We search for the biaxial strain in the (001) plane at which the band gap of ScAlGa2O6 (Cm) reaches 3.0 eV within 0.1 eV, using LDA calculations in the unnamed plane-wave code. The available settings are limited to 0, +1.5, +3 and +4.5 %.

We start at +1.5 % and obtain 3.3 eV. The value exceeds the target. To find the direction, we run a second calculation at +4.5 %, which gives 2.7 eV. A straight line through the last two runs reaches the target at about +3.0 %. The nearest available setting is +3 %, which gives 3.0 eV. This satisfies the tolerance, and the search concludes.